Finding the thickness of a film with (100) faces that gives SiO2 (P4_2/mnm) a chosen ionisation energy

For SiO2 (P4_2/mnm), we search for the thickness of a film with (100) faces at which the ionisation energy equals 8.901 eV within 0.020 eV. All runs use PBE in VASP 6.6.1. Only 4.2, 6.4, 8.5 and 10.6 Å are available as settings for the runs.

At 8.5 Å, the first calculation yields 8.640 eV. The result lies below the target. To find the direction, we run at 6.4 Å, which yields 8.727 eV.

Still short of the target, we step further to 4.2 Å, which returns 8.894 eV. The result meets the target 8.901 eV within the tolerance, and we stop here after three runs.